The aim is to find which of 8 crystals of two elements has a Young's modulus of 110.36 GPa, within 5.00 GPa, calculating one candidate at a time with vdW-DF3-opt1 in Quantum ESPRESSO.

Earlier calculations already provide volume per atom for all candidates, summarised in this table.

```
candidate    structure  volume per atom (Å³)
GaCu7            Fm-3m                11.679
TiTe2        CdI2 type                26.113
LaS          rock salt                24.730
TaPd              R-3m                16.173
TaPd            P4/nmm                16.277
TaV2       cubic Laves                14.636
YS           rock salt                20.594
TiTe2         P6_3/mmc                27.050
```

For crystals of two elements, earlier results indicate that Young's modulus mostly falls where volume per atom is larger. The search uses this to pick candidates.

1. Starting with GaCu7, the calculation gives 159.73 GPa.
2. Since the result is above the target, TaPd (P4/nmm) is chosen next for its larger volume per atom of 16.277 Å³. Its result is 174.75 GPa.
3. This moved away from the target. Clearly volume per atom is not the only factor, as TaPd (P4/nmm) shows, and the search continues. Since the result is too high, LaS is chosen next for its larger volume per atom of 24.730 Å³, and it gives 109.76 GPa.

Being within the tolerance, this crystal concludes the search.